We searched 14 crystals that contain indium for one with a formation energy of -2.499 eV/atom, to within 0.070 eV/atom. Candidates were calculated one after the other with WC in SIESTA 5.4.2.

Below, the candidates are listed together with their mean nearest-neighbour distance from earlier calculations.

| candidate | mean nearest-neighbour distance (Å) |
|---|---|
| Zn2Al3InO8 (R-3m) | 1.9549 |
| YInPt (P-62m) | 2.8596 |
| Y3InN4 (R-3m) | 2.4017 |
| GaIn3N4 (R3m) | 2.0891 |
| In4Sb3N (P-4m2) | 2.6212 |
| LiIn2Ge2 (I4_1/amd) | 2.8637 |
| GaIn2BiO6 (R3) | 2.0902 |
| InAlSb2 (Cm) | 2.8965 |
| InAu (NiAs type) | 2.8254 |
| Ca2InN (Cmcm) | 2.5028 |
| InPdSn2 (P-3m1) | 2.7699 |
| In2Pd9Sn (P-3m1) | 2.8162 |
| In2O (Pn-3m) | 2.2054 |
| In4AsP3 (Pm) | 2.5669 |

Among crystals that contain indium, a larger mean nearest-neighbour distance mostly goes with a higher formation energy, according to earlier results. This guides which candidate to try next. For the first candidate, Y3InN4, the calculation yields a formation energy of -1.593 eV/atom. This is above the target, so we turned to Zn2Al3InO8, whose mean nearest-neighbour distance of 1.9549 Å is smaller. Its result is -2.514 eV/atom. The search is complete: this is the crystal being looked for.